Searching crystals of space group Imm2 for a given formation energy

Here the aim is to find, among 13 crystals of space group Imm2, one with a formation energy of −0.6434 eV/atom, within 0.0400 eV/atom. The calculations use PET-MAD-S 1.6 in UPET 0.3.1 and cover one candidate at a time. For each candidate, the known mean atomic mass is listed below.

```
candidate    mean atomic mass (u)
GeAs2Te2S2                  77.40
Nb2CS                       57.47
Al6InAs2P5                  41.53
Al3GaInP5                   42.04
Al5SbP4                     38.06
In5SbP4                     81.98
BiSbTe2Se                  132.98
PdPtBr8                     94.07
BaSi6N8                     27.86
Ga5SbP4                     59.43
GeBi2Te2Se2                129.10
Al3AsP2                     36.30
Zn2CdS3                     56.56
```

For crystals of space group Imm2, a higher mean atomic mass mostly goes with a higher formation energy. The search uses this as a guide.

Ga5SbP4 is the first candidate. Its formation energy is −0.4265 eV/atom. The value is too high. So the search moves to a lower mean atomic mass. The next candidate is Al6InAs2P5 (41.53 u), which gives −0.6451 eV/atom. That matches the target. No further crystal needs to be checked.